For 9 films that contain copper, the ionisation energy is calculated successively with PBEsol in VASP 6.6.1 until one is found with a value of 5.93 eV, within 0.08 eV. Structural relaxation preceded these calculations and was performed with PBE.

Previous calculations have established the band gap of each candidate, and these values are summarized in the table.

| candidate | crystal structure | film | band gap (eV) |
|---|---|---|---|
| RbCuTe(100) | P4/nmm | 7.1 Å | 0.913 |
| AlCuS2(110) | I-42d | 3.8 Å | 2.604 |
| InCuSe2(110) | I-42d | 8.3 Å | 0.594 |
| InCuO2(11-20) | R3m | 3.5 Å | 0.821 |
| CuCl(10-10) | wurtzite | 10.0 Å | 1.243 |
| GaCuTe2(110) | I-42d | 8.6 Å | 0.887 |
| CaCuP(11-20) | P6_3/mmc | 8.1 Å | 0.724 |
| CuAgCl2(11-20) | P3m1 | 5.9 Å | 1.515 |
| GaCuSe2(110) | I-42d | 8.0 Å | 0.972 |

Earlier results for films that contain copper show that those with a larger band gap mostly have a higher ionisation energy, and this tendency guides the choice of candidates. The first candidate is GaCuTe2(110), and its ionisation energy comes out at 4.82 eV. This result is too low, so a crystal with a larger band gap is taken next: CuAgCl2(11-20), whose band gap is 1.515 eV. It gives 5.64 eV. Since the value falls short of the target, the search turns to a crystal with a larger band gap, namely AlCuS2(110) (2.604 eV). The result is 5.96 eV. The result matches the target of 5.93 eV, so this crystal is the one sought, found after three runs.